To find the biaxial strain in the (001) plane that brings the volume per atom of Ta3Al5 (Pmmm) to 16.218 Å³ (within 0.030 Å³), a series of PET-OMat-S calculations was run in UPET. Only the following settings can be checked: -2, -1, 0, +1 and +2 %.

At 0 %, the starting point, the result is 16.390 Å³. At this stage the value is too high. Given that stretching a crystal usually gives it more volume, -2 % is the setting to try. It returns 16.041 Å³.

From the last two points, a linear estimate places the target at about -1.0 %. The run at -1 %, the closest setting, returns 16.216 Å³. Since this is within tolerance, the search ends after three runs.